At which share of Hf replaced by Ti does the lattice parameter b of ZrHf3S8 (P2/m) come to 3.56 Å, within 0.01 Å? I tried to answer this with LDA calculations in SIESTA. I could only run the calculations at 0, 33.3, 66.7 and 100 %, so the answer has to come from those settings.

At 33.3 %, the result is 3.51 Å. Since the value is too low and one run cannot show the direction, I added a run at 100 %. It gives 3.40 Å. Drawing a straight line through the last two results, I expect the target near 3 %. I ran the closest available setting, 0 %, and got 3.56 Å. Since this is within the tolerance, there was no need for another run.

For completeness, here are all the runs described above, in the order I made them.

| share replaced (%) | b (Å) |
|---|---|
| 33.3 | 3.51 |
| 100 | 3.40 |
| 0 | 3.56 |